**Finding a target maximum zone-centre phonon frequency without LO shift among crystals that contain zinc**

Question: which of 12 crystals that contain zinc has a maximum zone-centre phonon frequency without LO shift of 295.6 cm⁻¹, within 10.0 cm⁻¹? Method: PBE in VASP 6.6.1, one candidate per run. Earlier calculations give the mean nearest-neighbour distance of each candidate. They are listed below.

```json
[
  {"candidate": "Na3YZnSe4", "structure": "P-43m", "mean nearest-neighbour distance (Å)": 2.7191},
  {"candidate": "Mg2ZnO3", "structure": "Immm", "mean nearest-neighbour distance (Å)": 2.1221},
  {"candidate": "Y2ZnRh", "structure": "P4/mmm", "mean nearest-neighbour distance (Å)": 3.0125},
  {"candidate": "MgZnO2", "structure": "C2/m", "mean nearest-neighbour distance (Å)": 2.1286},
  {"candidate": "MgZn3S4", "structure": "Pmm2", "mean nearest-neighbour distance (Å)": 2.3712},
  {"candidate": "ZnCdO2", "structure": "P3m1", "mean nearest-neighbour distance (Å)": 2.0637},
  {"candidate": "Mg2ZnN2", "structure": "P-3m1", "mean nearest-neighbour distance (Å)": 2.1391},
  {"candidate": "ZnNiSn2", "structure": "P-3m1", "mean nearest-neighbour distance (Å)": 2.6001},
  {"candidate": "ZnS", "structure": "R3m", "mean nearest-neighbour distance (Å)": 2.3575},
  {"candidate": "ZnPt3", "structure": "Cu3Au type", "mean nearest-neighbour distance (Å)": 2.7778},
  {"candidate": "Zn2NiPd", "structure": "P4/mmm", "mean nearest-neighbour distance (Å)": 2.5583},
  {"candidate": "ZnPbSeS", "structure": "R3m", "mean nearest-neighbour distance (Å)": 2.5387}
]
```

For crystals that contain zinc, the maximum zone-centre phonon frequency without LO shift mostly falls as the mean nearest-neighbour distance rises. Earlier results show this. The choice of the next candidate follows it.

1. MgZnO2 is calculated first. It gives 519.5 cm⁻¹.
2. Too high. Zn2NiPd is chosen next for its larger mean nearest-neighbour distance of 2.5583 Å. The result is 214.7 cm⁻¹.
3. A straight line through the last two results puts the target at a mean nearest-neighbour distance of about 2.4442 Å. Of the candidates left, MgZn3S4 comes nearest, with 2.3712 Å. It gives 359.1 cm⁻¹.
4. A linear estimate from the last two results gives a mean nearest-neighbour distance of about 2.4535 Å. The closest remaining candidate is ZnPbSeS, at 2.5387 Å. The result is 298.2 cm⁻¹.

This crystal is the match. The search took four runs.